The question is what share of S replaced by Se brings the longitudinal speed of sound of ZnCd4S5 (Cm) to 4.50 km/s, give or take 0.04 km/s. It is settled by Stillinger-Weber calculations in LAMMPS 22 Jul 2025. The choice is restricted to 0, 20, 60, 80 and 100 %.

A first run is made at 0 %. It gives 4.88 km/s. Since the first run sat at the edge of the available settings and its value was too high, the remaining settings all lie on one side. Of these, 60 % is tried next and gives 4.49 km/s. The result is within the tolerance. The search is complete after two runs.